**Setting the volume per atom of ZnCdTe2 (Pmn2_1) through the choice of biaxial strain in the (001) plane**

Using MACE with MACE-MPA-0, we change the biaxial strain in the (001) plane for ZnCdTe2 (Pmn2_1) until its volume per atom lies within 0.1 Å³ of 34.0 Å³. Only -1, 0, +1 and +2 % are available as settings for the runs.

The first run, at 0 %, gives 33.2 Å³.

So far the result is too low, and stretching a crystal usually gives it more volume. The search therefore moves to +1 % and obtains 33.6 Å³.

A straight line through the last two runs reaches the target near +2.0 %. The nearest available setting is +2 %, which gives 34.1 Å³.

That meets the target 34.0 Å³ within the tolerance. Search complete after three runs.